**Searching crystals that contain arsenic for a chosen minimum direct gap**

Using rev-vdW-DF2 in CP2K 2026.2, we calculate the minimum direct gap of 9 crystals that contain arsenic one at a time until one reaches 1.22 eV, within 0.04 eV. All structures here are relaxed beforehand with PBEsol. The table lists the mean atomic mass of each candidate, which we already know.

```
candidate    structure  mean atomic mass (u)
Al3As3N8            Pm                 29.84
Ga5Sb2AsP2          Cm                 72.90
Ga2In3As2P3       Imm2                 72.67
Al2GaAs2P         P3m1                 50.75
Al2GaAs3          Imm2                 58.08
SrZnAsF         P4/nmm                 61.73
Al2Ga3Sb4As         Cm                 82.51
Al2AsP             R3m                 39.96
CaZnAsF         P4/nmm                 49.84
```

The choice follows a trend seen in earlier results for crystals that contain arsenic. Those with a higher mean atomic mass mostly have a smaller minimum direct gap. We begin the search with Ga2In3As2P3 and obtain 0.23 eV. The value is too low. Next comes CaZnAsF, whose mean atomic mass of 49.84 u is lower, and it gives 1.07 eV. Too low. A lower mean atomic mass should help, so we try Al2AsP (39.96 u) and get 2.21 eV. After three runs, we stop the search. The rule and the results point to a mean atomic mass between 39.96 u and 49.84 u, and no candidate we have not yet tried lies in that window. CaZnAsF comes closest, with 1.07 eV.